### Search among crystals of four elements for a set density

The aim is to find which of 11 crystals of four elements has a density of 12.365 g/cm³, to within 0.300 g/cm³. The density is calculated for one candidate at a time with PET-OMat-S in UPET. The candidates are listed below with their mean atomic mass, which is already known.

```json
[
  {"candidate": "SiGe4SnN8", "structure": "R3m", "mean atomic mass (u)": 39.2},
  {"candidate": "Ta4NbMo3C6", "structure": "Pm", "mean atomic mass (u)": 84.0},
  {"candidate": "BaTiIr6Si4", "structure": "P6/mmm", "mean atomic mass (u)": 120.9},
  {"candidate": "Lu3PdPt2Bi3", "structure": "Imm2", "mean atomic mass (u)": 183.2},
  {"candidate": "ZrTi2VN4", "structure": "P2/m", "mean atomic mass (u)": 36.7},
  {"candidate": "AlB3Sb2P2", "structure": "Pm", "mean atomic mass (u)": 45.6},
  {"candidate": "ZnSnPbCl6", "structure": "P312", "mean atomic mass (u)": 67.1},
  {"candidate": "HfV3Si3Ge", "structure": "Pm", "mean atomic mass (u)": 61.0},
  {"candidate": "TiSiN2O", "structure": "P2_1", "mean atomic mass (u)": 24.0},
  {"candidate": "Ba2YCu3O7", "structure": "Pmmm", "mean atomic mass (u)": 51.2},
  {"candidate": "ZrHfW2Si4", "structure": "Pm", "mean atomic mass (u)": 93.7}
]
```

Candidates are picked using a trend seen in earlier results for crystals of four elements, where a higher mean atomic mass mostly goes with a higher density.

The search starts with HfV3Si3Ge, which gives 6.937 g/cm³. This is too low, so a crystal with a higher mean atomic mass is tried next: ZrHfW2Si4, whose mean atomic mass is 93.7 u. It gives 9.863 g/cm³. The last two results, joined by a straight line, reach the target at a mean atomic mass of approximately 121.7 u. The next candidate is therefore BaTiIr6Si4 (120.9 u), giving 11.960 g/cm³. The result falls short of the target, so a crystal with a higher mean atomic mass is needed. Lu3PdPt2Bi3, with 183.2 u, gives 12.340 g/cm³. That matches the target of 12.365 g/cm³, and the search stops after four runs.